The strain along [0001] under uniaxial stress that gives Si2Ge2SnC (P3m1) a chosen density

Runs with r2SCAN in VASP determine the strain along [0001] under uniaxial stress at which Si2Ge2SnC (P3m1) has a density of 4.713 g/cm³, within 0.006 g/cm³. Only the settings -3, -2, -1 and 0 % are available for this search.

The initial setting is −2 %, and the result is 4.757 g/cm³. So far the result is too high, and stretching a crystal usually lowers its density. The next run therefore uses 0 % and yields 4.697 g/cm³. A straight line through the two latest results meets the target near −0.5 %. The closest available setting is −1 %, which gives 4.728 g/cm³. No available setting meets the target of 4.713 g/cm³. It lies between the results for the neighbouring settings −1 % and 0 %, neither of which comes close enough. The nearer one, −1 %, gives 4.728 g/cm³, and linear interpolation places the target near −0.5 %.